## Mo4Te3S5 (Cm): biaxial strain in the (100) plane required for a target band gap

Search over the biaxial strain in the (100) plane for Mo4Te3S5 (Cm), target band gap 0.443 eV, tolerance 0.010 eV. Method PBE+D3(BJ), program VASP 6.6.1. Runs can be set up at -1.5, -1, -0.5 and 0 %. Intermediate settings are not possible.

At 0 % the first run gives 0.550 eV.

The starting setting was the end of the available range, and its value was too high. The search can move in one direction only. Next: −1 %, giving 0.475 eV.

From a linear estimate through the last two points, the target lies at about −1.43 %. The nearest setting available is −1.5 %, which gives 0.408 eV.

Between −1.5 % and −1 % there is no further setting, and the target 0.443 eV lies between their results without either being within tolerance. Nearest result: 0.475 eV, from −1 %. Estimated crossing by straight line: about −1.24 %.

Runs, in chronological order:

| strain (%) | band gap (eV) |
|---|---|
| 0 | 0.550 |
| −1 | 0.475 |
| −1.5 | 0.408 |